We want the pressure at which ZrHfO4 (P-4m2) has a density of 9.02 g/cm³. A deviation of up to 0.02 g/cm³ is acceptable. The calculations use LDA in Quantum ESPRESSO 7.5. Runs are available only at 0, 2.5, 5 and 10 GPa.

The first run, at 0 GPa, gives 8.64 g/cm³. So far the value is too low. We know that pressure raises the density. The search therefore moves to 2.5 GPa. The result is 8.74 g/cm³. Draw a straight line through the last two results. It meets the target near 9.5 GPa. We run the nearest setting, 10 GPa, and get 9.01 g/cm³. The target was 9.02 g/cm³. This result lies within the tolerance, so we stop after three runs.